Setting the density of WMo3Te2S6 (Imm2) by varying the biaxial strain in the (010) plane

Our question concerns WMo3Te2S6 (Imm2): which biaxial strain in the (010) plane yields a density of 6.48 g/cm³ within 0.03 g/cm³? We proceed by running rev-vdW-DF2 calculations in Quantum ESPRESSO. Calculations are available only at -3, -1.5, 0, +1.5 and +3 %, so the answer has to be one of these settings.

Starting at +3 %, we find 6.05 g/cm³. The value so far is too low. Since stretching a crystal usually lowers its density, the next setting to try is +1.5 %, which gives 6.18 g/cm³.

A linear estimate based on the last two results gives about -2.0 %. The closest setting available is -1.5 %, and there the result is 6.47 g/cm³. This lies within the tolerance, so 6.48 g/cm³ counts as reached after three runs in total.